The question here is which share of Pb replaced by Ba gives PbTiO3 (P4mm) a mean nearest-neighbour distance of 1.990 Å, to within 0.005 Å. Calculations with PBE, run in VASP, are used to answer it. We can perform runs at 0, 25, 50, 75 and 100 %, but at no other settings.

Run 1 is made at 75 %. It gives 2.059 Å. The result exceeds the target. With only one run the direction is unclear, so 100 % is tried as a second point and gives 2.093 Å. Assuming a straight-line dependence through the last two runs, the target would be met at about 24 %. At 25 %, the nearest available setting, the result is 2.006 Å. A linear estimate from the last two points puts the target near 11 %, so the run is made at 0 %, the closest setting available, and gives 1.993 Å. The result lies close enough to the target of 1.990 Å, and the search stops after four runs.

To close the protocol, the runs are listed below in the same order in which they were made.

```
share replaced (%)  mean nearest-neighbour distance (Å)
75                                                2.059
100                                               2.093
25                                                2.006
0                                                 1.993
```